At which biaxial strain in the (0001) plane does the mean nearest-neighbour distance of VMn4Cr2W (R-3m) reach 2.396 Å, within 0.002 Å? We answered this with calculations using PET-OMAD-S in UPET 0.3.1. Calculations are available only at 0, +0.75, +1.5 and +2.25 %, so the answer is limited to these settings.

The search began at 0 %, where the value is 2.412 Å. With the first run at an extreme setting giving too high a value, there was only one way to go, and +1.5 % was run next, giving 2.380 Å. The last two runs, joined by a straight line, suggest roughly +0.75 %, and the nearest setting we could use, +0.75 %, yields 2.397 Å. This is within the tolerance, which ends the search after three runs.

All of these runs are collected in the following table in the order in which they were carried out.

| strain (%) | mean nearest-neighbour distance (Å) |
|---|---|
| 0 | 2.412 |
| 1.5 | 2.380 |
| 0.75 | 2.397 |